### Which of the films with (11-20) faces reaches the wanted ionisation energy

Among 13 films with (11-20) faces, the one with an ionisation energy of 6.02 eV, within 0.05 eV, was sought by calculating one candidate after another with WC in GPAW 26.7.0. Each structure entered these calculations after a prior relaxation with r2SCAN. For each candidate, the band gap is already known from previous calculations and is shown below.

| candidate | crystal structure | film | band gap (eV) |
|---|---|---|---|
| MgPbSe2(11-20) | R-3m | 8.1 Å | 1.72 |
| Sn3Te2Se(11-20) | P-3m1 | 4.4 Å | 1.02 |
| In3AsP2(11-20) | P3m1 | 8.4 Å | 1.09 |
| ZnPbS2(11-20) | R3m | 7.8 Å | 1.67 |
| InSb(11-20) | wurtzite | 6.9 Å | 0.75 |
| LuZnCuAs2(11-20) | P3m1 | 8.1 Å | 0.55 |
| GeSnTeSe(11-20) | R3m | 4.2 Å | 0.89 |
| ZnCdTeSe(11-20) | R3m | 6.4 Å | 1.51 |
| MgZnSeS(11-20) | P3m1 | 10.0 Å | 2.42 |
| Ga2PN(11-20) | P3m1 | 5.3 Å | 1.01 |
| InAlSb2(11-20) | P3m1 | 6.7 Å | 0.57 |
| MgHgTeSe(11-20) | R3m | 8.9 Å | 1.47 |
| MgHg2S3(11-20) | P3m1 | 8.2 Å | 1.36 |

The choice of candidates was guided by a trend seen earlier for films with (11-20) faces: where the band gap is larger, the ionisation energy is mostly higher as well. For GeSnTeSe(11-20), the first candidate, the calculated ionisation energy is 4.77 eV. Since the result lies below the target, the next candidate has a larger band gap. It is MgZnSeS(11-20), at 2.42 eV, and it gives 6.04 eV. This is the crystal the search was looking for, so no further candidates were examined.